Finding the biaxial strain in the (0001) plane that gives CdSe (wurtzite) a target mean nearest-neighbour distance

We want the mean nearest-neighbour distance of CdSe (wurtzite) to come to 2.673 Å, give or take 0.001 Å, and we look for the biaxial strain in the (0001) plane that does this. Each run is a PBE calculation in the unnamed plane-wave code. Keep in mind that runs are possible only at -0.75, 0, +0.75 and +1.5 %.

At 0 %, the starting point, the result is 2.682 Å.

The value so far is too high. Since stretching a crystal usually moves its atoms apart, the next run uses -0.75 %, which gives 2.673 Å.

This matches the target of 2.673 Å within the tolerance, so the search stops after two runs.